**Matching a wanted band gap within a set of crystals that contain oxygen**

Which of 10 crystals that contain oxygen has a band gap of 3.24 eV, within 0.10 eV? The band gap is calculated for one candidate at a time with PBE+D3 in VASP. All calculations start from geometries previously relaxed with PBEsol.

Each candidate is listed below together with its known mean atomic mass.

| candidate | structure | mean atomic mass (u) |
|---|---|---|
| Ge3SnO8 | Cmmm | 39 |
| GaInO3 | R-3 | 47 |
| KCaCO3F | P-6m2 | 23 |
| AlGaCu2O4 | P-31m | 36 |
| Zn3CdO4 | Pm | 47 |
| BaCuSnO4 | I4mm | 55 |
| SiGeO4 | C2/m | 27 |
| AlGaO3 | Cm | 29 |
| ZnIn4CdO8 | F-43m | 55 |
| Sr2Ca2Sb2O | Imm2 | 74 |

The selection is guided by a trend seen in earlier results for crystals that contain oxygen: those with a higher mean atomic mass tend to have a smaller band gap. The first result, for AlGaCu2O4, is 1.51 eV. The value lies below the target. Moving to a lower mean atomic mass, the next choice is KCaCO3F (mean atomic mass: 23 u), with the result 4.49 eV. The result is too high, so a crystal with a higher mean atomic mass is taken next: AlGaO3, with a mean atomic mass of 29 u. It gives 3.20 eV. This crystal therefore meets the requirement, and the search concludes after three runs.